Finding the biaxial strain in the (11-20) plane that gives Ta3SnS6 (P6_3/mcm) a chosen volume per atom

Which biaxial strain in the (11-20) plane gives Ta3SnS6 (P6_3/mcm) a volume per atom of 22.210 Å³, within 0.060 Å³? Calculations with SevenNet-0, carried out in SevenNet 0.13.0, settle this. Calculations are available only at -2, -1, 0, +1 and +2 %.

Starting at -1 %, the calculation returns 21.376 Å³. So far the value is too low. The relevant fact is that stretching a crystal usually gives it more volume. Accordingly, +1 % is tried next. Its result is 21.957 Å³. A linear estimate based on the two most recent runs gives about +1.9 %. The nearest setting available is +2 %, and the result there is 22.247 Å³. With this value the target is reached within the tolerance. The search is complete.